Search among crystals of space group Pm that contain tellurium for a specified value of the effective electron mass

Calculations with PBEsol in VASP are used to find, among 11 crystals of space group Pm that contain tellurium, a crystal whose effective electron mass equals 0.062 mₑ to within 0.008 mₑ. Only one candidate is calculated at a time. Values of minimum direct gap from earlier calculations are given below for all candidates.

```
candidate    minimum direct gap (eV)
Mg4Te2SeS                       1.56
In4TeSeS2                       1.10
Mg3CdTe2Se2                     1.14
Zn7HgTe8                        0.79
Zn2BeHgTe4                      0.82
Zn2Pb2Te3S                      0.34
Ca2TeSeO6                       1.87
Mg3Zn5Te8                       1.48
Zn6TeSe3S2                      0.90
Zn5HgTe6                        0.72
Mg2ZnCdTe4                      1.23
```

Earlier results for crystals of space group Pm that contain tellurium show that those with a larger minimum direct gap mostly have a larger effective electron mass. This was used to guide the choice of candidates.

For In4TeSeS2, the first candidate, the effective electron mass is calculated to be 0.256 mₑ. As the value exceeds the target, a candidate with a smaller minimum direct gap is chosen, namely Zn6TeSe3S2 (0.90 eV), which yields 0.110 mₑ. From a linear estimate, a minimum direct gap of about 0.83 eV is expected to give the target. The calculation is therefore performed for Zn2BeHgTe4 (0.82 eV), the closest remaining candidate, giving 0.091 mₑ. Since the value is too high, the search moves to a smaller minimum direct gap. For Zn5HgTe6, with 0.72 eV, 0.061 mₑ is obtained. This is within the tolerance of the target, 0.062 mₑ, and this crystal is therefore identified as the one sought. The search ended after four runs.